I searched for the share of La replaced by Y at which the formation energy of LaTeO (Cmce) is -2.3388 eV/atom, give or take 0.0050 eV/atom, using PBEsol in VASP 6.6.1. Runs are possible at 0, 25, 50, 75 and 100 % and at no setting in between.

The run at 50 % came first, with -2.3784 eV/atom. The value was below the target, so I added a run at 25 % to see the direction. That gave -2.4098 eV/atom. A linear estimate from the last two runs gives about 82 %. Running at 75 %, the nearest setting available, gave -2.3571 eV/atom. Drawing a straight line through the last two results puts the target near 92 %, so I went to the closest setting, 100 %, and got -2.3369 eV/atom. That was close enough, so the search ended after four runs.

All of the runs above are collected here in the order I ran them.

| share replaced (%) | formation energy (eV/atom) |
|---|---|
| 50 | -2.3784 |
| 25 | -2.4098 |
| 75 | -2.3571 |
| 100 | -2.3369 |